In this example, runs with PET-MAD-S 1.6 in UPET are made at different settings of pressure until the mean nearest-neighbour distance of ScCuS2 (P3m1) lies within 0.0020 Å of 2.3194 Å. For this question, the available settings are 0, 1.5, 3 and 6 GPa only.

The search starts at 0 GPa. The result there is 2.3446 Å. So far the value is too high. It is known that pressure usually brings the atoms closer together. The search therefore moves to 3 GPa, with the result 2.3191 Å. The target is reached within the tolerance after two runs, and the search ends here.